**A search over crystals with the cubic perovskite structure for a given degree of spin polarisation near the Fermi level**

The question here is which of 10 crystals with the cubic perovskite structure has a degree of spin polarisation near the Fermi level of 91.41 %, within 3.00 %. The degree of spin polarisation near the Fermi level is calculated with r2SCAN in the unnamed plane-wave code, one candidate at a time.

We already know the mean atomic mass of all the candidates. They are listed here:

```
candidate  mean atomic mass (u)
BaMnO3                     48.1
VAlO3                      25.2
BaRuO3                     57.3
AlRuO3                     35.2
TiBiO3                     61.0
YVO3                       37.6
SrRuO3                     47.3
CaRuO3                     37.8
LaCoO3                     49.2
RuPbO3                     71.3
```

The choice was guided by earlier results for crystals with the cubic perovskite structure, where those with a higher mean atomic mass mostly had a lower degree of spin polarisation near the Fermi level. I started with CaRuO3, which gave 71.47 %. Too low, so the search moved to a lower mean atomic mass. The next candidate, AlRuO3 with 35.2 u, gave 96.66 %. The result lies above the target. The next candidate was YVO3, with a higher mean atomic mass of 37.6 u, and it gave 96.46 %. The short version is that the search found nothing. Its guiding rule and the values we have so far point to a mean atomic mass between 37.6 u and 37.8 u for the crystal we are after. Among the candidates still untried, none has a value in that interval. Of everything we computed, YVO3 was nearest, at 96.46 %.